Finding the biaxial strain in the (0001) plane that sets the minimum direct gap of WSeS (R3m)

Goal: the biaxial strain in the (0001) plane where WSeS (R3m)'s minimum direct gap comes to 1.61 eV, within 0.02 eV. Calculations are done with WC in GPAW. Before these calculations, the structures were relaxed with PBE+D3(BJ). The choice of setting is limited to -0.75, 0, +0.75 and +1.5 %.

At 0 %, the first run gives 1.81 eV. Too high. One point cannot show the direction. We try +1.5 % and get 1.61 eV. The value lies within the tolerance, so we stop.